On the share of Ge replaced by Si required for a given net spin moment per atom of HfMn3Fe3Ge6 (P2)

The question considered here is which share of Ge replaced by Si gives HfMn3Fe3Ge6 (P2) a net spin moment per atom of 0.651 μB, to within 0.003 μB. It is answered with PBEsol calculations carried out in the unnamed code. The set of settings at which calculations were possible is limited to 0, 16.7, 66.7, 83.3 and 100 %.

The first calculation, at 100 %, gives 0.637 μB. A value that is too low at an extreme setting leaves only one direction open. Accordingly, 83.3 % was examined next, and it gave 0.650 μB. The result is therefore within the tolerance, and the search concludes.